Screening point defects in crystals that contain mercury by change in volume per atom

Which of 10 point defects in crystals that contain mercury has a change in volume per atom of 2.39 %, within 0.10 %? To find out, I calculated the change in volume per atom with PBEsol in CP2K 2026.2 for one candidate after another. Each candidate's distance to the site's neighbours is known from earlier calculations and is given in the following table.

```
candidate	crystal structure	defect	mean distance to neighbours (Å)
CdHg5Te6	P1	8.33% Bi	2.96
CdHgTeS	P-4m2	25% Ga	2.52
Cu2HgSnSe4	I-42m	Bi-doped, cell of 40 atoms	2.81
CdHgS2	P6_3mc	Se-doped, cell of 32 atoms	2.64
CdHgTeSe	Pmm2	25% Br	2.97
Cd3Hg3SeS5	P3m1	20% Bi	2.93
Cd3Hg3Te4Se2	Cm	Cl-doped, cell of 24 atoms	2.98
CdHg4Te5	I-4m2	Bi-doped, cell of 30 atoms	3.07
CdHg2Te3	C2	16.7% Bi	2.88
ZnHgSeS	Pmm2	25% Cl, +3% biaxial strain in the (001) plane	2.75
```

In my earlier results for point defects in crystals that contain mercury, those with a larger distance to the site's neighbours mostly also have a larger change in volume per atom. I used this to guide the choice, but only within point defects in crystals that contain mercury. I started with Bi-doped CdHg4Te5, whose change in volume per atom came out as 2.55 %. Too high. I picked Cl-doped Cd3Hg3Te4Se2 next, with a smaller distance to the site's neighbours of 2.98 Å, and obtained 2.37 %. Since this result is within the tolerance, I stopped here. This is the crystal the search was for.